# Tuning the volume per atom of In4Au3Sn2 (P-3m1) through the strain along [0001] under uniaxial stress

Target: a volume per atom of 25.41 Å³ for In4Au3Sn2 (P-3m1), within 0.01 Å³. The strain along [0001] under uniaxial stress is varied in PET-OMat-S runs with UPET. We can run at 0, +0.75, +1.5 and +2.25 % only.

The first run, at 0 %, gives 25.23 Å³.

Stretching a crystal usually gives it more volume. With the current value too low, the next setting is +1.5 %, which yields 25.36 Å³.

A straight line through the two latest runs hits the target at about +2.08 %. At +2.25 %, the nearest available setting, the result is 25.42 Å³.

That is close enough to the target of 25.41 Å³, and the search stops after three runs.

All runs described above, in the order they were made:

| strain (%) | volume per atom (Å³) |
|---|---|
| 0 | 25.23 |
| 1.5 | 25.36 |
| 2.25 | 25.42 |